Which of 12 crystals that contain boron has a bulk modulus of 190 GPa, within 8 GPa? The candidates were calculated one at a time with PBEsol in the unnamed code to answer this.

The table below lists the volume per atom of each candidate, as known from earlier calculations.

\begin{tabular}{lrr}
\hline
candidate & structure & volume per atom (Å³) \\
\hline
GaB5P6 & P31m & 12.7 \\
AlIn2BP4 & Cm & 20.1 \\
B3Sb2As & P3m1 & 16.4 \\
AlB2Sb2As & P3m1 & 19.6 \\
AlB2N3 & Cmc2\_1 & 7.2 \\
LiAgB2Se4 & I-4 & 18.0 \\
BaInBO3F2 & P-62c & 13.1 \\
AlB3As2P2 & R3m & 14.3 \\
GaBP2 & P-4m2 & 15.5 \\
Al6GaBP8 & F-43m & 19.2 \\
HfB2 & P6/mmm & 9.7 \\
InBSbN & R3m & 17.1 \\
\hline
\end{tabular}

For crystals that contain boron, previous results indicate that the bulk modulus is mostly lower when the volume per atom is larger, and the search made use of this. AlB3As2P2 is taken first, and its bulk modulus comes to 121 GPa. As the result falls short of the target, HfB2, with a smaller volume per atom of 9.7 Å³, is calculated next and gives 262 GPa. From a straight line through the last two results, the target should lie at a volume per atom of about 12.0 Å³. Among the remaining crystals, GaB5P6, at 12.7 Å³, is closest and gives 150 GPa. No untried candidate lies in the range where the search now points. The results so far, read together with the guiding rule, indicate a volume per atom between 9.7 Å³ and 12.7 Å³ for the wanted crystal, and every candidate not yet computed lies outside it. The search therefore concludes here, with GaB5P6 at 150 GPa as the closest result.